**Matching a target ionisation energy within a set of films that contain strontium**

Target: an ionisation energy of 2.8 eV, within 0.1 eV, among 13 films that contain strontium. Candidates are calculated one at a time with LDA in VASP. Before these calculations, all structures had been relaxed with PBEsol. Earlier calculations give the following values of band gap for the candidates.

```
candidate,crystal structure,film,band gap (eV)
SrCu2S2(101),I4/mmm,10.7 Å,0.6
SrCdF4(11-20),R-3m,4.0 Å,4.4
SrCa2F6(100),I4/mmm,7.8 Å,5.8
SrPbF4(001),–,"8 Å, Sr at the surface",4.4
Sr2Ca2H7F(010),–,"14 Å, F at the surface",2.7
SrO(110),rock salt,9.1 Å,1.7
SrCdSnH2(11-20),P3m1,7.1 Å,0.7
SrCaH4(010),Pmc2_1,6.9 Å,2.7
SrSe(110),rock salt,15.4 Å,1.6
Sr2Ca2H7Cl(010),–,"14 Å, Cl at the surface",2.8
Sr2Li2TeC(100),Pmn2_1,8.2 Å,0.3
SrHfO3(001),Pnma,11.5 Å,3.7
SrAl2InSb(11-20),P3m1,4.5 Å,0.5
```

Guide for the choice: in earlier results on films that contain strontium, those with a larger band gap mostly had a higher ionisation energy. The first candidate is SrSe(110), with an ionisation energy of 4.3 eV. A candidate with a smaller band gap should bring the value down. The next one is SrAl2InSb(11-20), whose band gap is 0.5 eV, and it gives 4.2 eV. Too high. Next is Sr2Li2TeC(100), with the smaller band gap of 0.3 eV, giving 2.7 eV. This crystal satisfies the search for 2.8 eV. Total: three runs.